This workflow searches for the pressure that brings the density of Li4HgGeO4 (C2/m) to 5.998 g/cm³ (tolerance 0.040 g/cm³). Each run is a PBEsol calculation in VASP 6.6.1. No intermediate settings are available, as runs are limited to 0, 3, 6 and 12 GPa.

The first run, at 0 GPa, gives 5.675 g/cm³.
Because pressure raises the density and the current value is too low, the workflow selects 6 GPa as the next setting. It returns 6.103 g/cm³.
The target lies between the results at 0 GPa and 6 GPa, so the next run is at 3 GPa, between the two. It gives 5.904 g/cm³.
The search ends without a match. Settings 3 GPa and 6 GPa are adjacent and bracket 5.998 g/cm³, yet both results fall outside the tolerance. Of the two, 3 GPa comes closest with 5.904 g/cm³, and linear interpolation places the target at roughly 4.4 GPa.